The search covers 8 point defects in crystals that contain selenium, looking for a change in volume per atom of -1.72 % with a tolerance of 0.20 %. Each candidate is calculated separately with optPBE-vdW in VASP. Values of the distance to the site's neighbours, known from earlier calculations, are given for each candidate in the table below.

```
candidate   crystal structure                      defect  mean distance to neighbours (Å)
WMo2Te4Se2              P-6m2  Sb-doped, cell of 36 atoms                             2.77
SnSb4Se7                P-3m1  Br-doped, cell of 48 atoms                             3.16
Ga4CdSb4Se                R3m   I-doped, cell of 40 atoms                             3.05
Mg2GaCuSe4              I-42m   I-doped, cell of 40 atoms                             2.89
PtSe2               CdI2 type  Li-doped, cell of 27 atoms                             2.65
ZnSe                 wurtzite  Sn-doped, cell of 36 atoms                             2.65
ZrSe2               CdI2 type  Mg-doped, cell of 27 atoms                             2.75
Cu2ZnSnSe4              I-42m  Si-doped, cell of 32 atoms                             2.38
```

Within point defects in crystals that contain selenium, those with a larger distance to the site's neighbours have mostly shown a larger change in volume per atom in earlier results, and the selection follows this rule.

First, Si-doped Cu2ZnSnSe4 is calculated, giving a change in volume per atom of -2.22 %. The next candidate, Li-doped PtSe2, has a larger distance to the site's neighbours of 2.65 Å, chosen because the last result was too low. Its result is -4.50 %. The result for Li-doped PtSe2 moved away from the target, against the rule of thumb, so the distance to the site's neighbours is not all that matters. The search continues. Since the result falls short of the target, the next choice is I-doped Mg2GaCuSe4, whose distance to the site's neighbours of 2.89 Å is larger. It yields 2.53 %. Following a straight line through the two latest results, the target lies at a distance to the site's neighbours near 2.74 Å, so Mg-doped ZrSe2 (2.75 Å), the nearest remaining candidate, is tried and gives -1.59 %. This crystal meets the target of -1.72 %, so the search ends after four runs.